### Band gap of crystals of space group Cm that contain nitrogen: screening for a target value

Task: among 9 crystals of space group Cm that contain nitrogen, find one with a band gap of 1.34 eV ± 0.10 eV. Candidates are calculated one by one with optB88-vdW in VASP. The crystal structures had been relaxed beforehand with r2SCAN.

For every candidate the mean atomic mass is known beforehand. It is given below.

| candidate | mean atomic mass (u) |
|---|---|
| AlIn3N4 | 53 |
| Al2AsN | 36 |
| InAlN2 | 42 |
| Al2PN | 25 |
| GaAlN2 | 31 |
| In2PN | 69 |
| Ga2PN | 46 |
| Al3B5N8 | 15 |
| Al3InN4 | 31 |

For crystals of space group Cm that contain nitrogen, a higher mean atomic mass has mostly been found together with a smaller band gap in earlier results. The next candidate was selected on this basis.

First run, Al3InN4: band gap 2.35 eV.

This is too high, so a crystal with a higher mean atomic mass is taken next: InAlN2, with 42 u. It gives 1.28 eV.

With this result the search ends, since this crystal is the one being looked for.